# Finding the right pressure for a target lattice parameter a in LuHfAlO5 (Amm2)

At which pressure does the lattice parameter a of LuHfAlO5 (Amm2) come to 10.365 Å, within 0.007 Å? I tried to answer this with PBEsol calculations in VASP. The settings available to me were limited to 0, 2, 4 and 6 GPa.

At 0 GPa, the result is 10.409 Å. So far the value was too high. It is well established that pressure usually shortens the lattice parameters, so the next setting to try was 4 GPa, and it gave 10.318 Å. Drawing a straight line through the last two results, I expect the target near 1.9 GPa. I ran the closest available setting, 2 GPa, and got 10.362 Å. So 2 GPa does it, giving 10.362 Å. The search needed three runs.